We calculate the density of 11 crystals of four elements one by one with PET-OMat-S in UPET until one reaches 3.21 g/cm³ within 0.20 g/cm³.

The table below lists the known mean atomic mass of every candidate.

| candidate | structure | mean atomic mass (u) |
|---|---|---|
| Ba2NaLiAs2 | P-62m | 75.74 |
| SmTi2AlN | P4/mmm | 57.42 |
| Al2GaSbP2 | Imm2 | 51.23 |
| Mg4TiSiO8 | P3m1 | 21.51 |
| Y2ZnPdSn4 | P4/mmm | 103.06 |
| CoNiSiGe | P4mm | 54.59 |
| CaCdSeS | Pmm2 | 65.88 |
| AlIn6Sb2As5 | Cm | 95.29 |
| HfW2Mo3N6 | P-3m1 | 76.51 |
| Li2CrCoO4 | C2/m | 23.60 |
| Hf3TiSi2Ge2 | Fmmm | 98.10 |

Earlier results establish a rule that holds for crystals of four elements: the mean atomic mass and the density mostly rise together. This rule steers the search.

We begin with AlIn6Sb2As5, which gives 5.19 g/cm³. The value exceeds the target, so we move to Ba2NaLiAs2, whose mean atomic mass of 75.74 u is lower. It gives 4.26 g/cm³. From a linear estimate through the last two results, the target lies at a mean atomic mass of about 53.67 u. The closest remaining crystal, CoNiSiGe (54.59 u), gives 7.39 g/cm³. Contrary to the rule of thumb, CoNiSiGe takes the result further from the target, which shows that the mean atomic mass is not all that counts. We continue with Mg4TiSiO8, whose mean atomic mass is lower at 21.51 u, because the last result is too high. This yields 3.18 g/cm³. This crystal meets the target of 3.21 g/cm³, and the search stops.